Calculations with PBEsol in VASP 6.6.1 are used to find the strain along [001] under uniaxial stress at which the mean nearest-neighbour distance of AlIn5P6 (Cm) equals 2.4843 Å to within 0.0008 Å. Within this work, runs are possible at -1.5, 0, +1.5 and +3 % and at no other settings.

A first run is made at -1.5 % and gives 2.4786 Å.

It is known that stretching a crystal usually moves its atoms apart. With the present value too low, the next run therefore uses +1.5 %, which yields 2.4857 Å.

With the target bracketed by the runs at -1.5 % and +1.5 %, the setting 0 % in between is chosen next. The result is 2.4819 Å.

Between the neighbouring settings 0 % and +1.5 %, the results bracket the target of 2.4843 Å without either falling inside the tolerance. The search therefore finds no suitable setting. Closest is +1.5 %, which gives 2.4857 Å, and a straight line between the two results meets the target at about +0.9 %.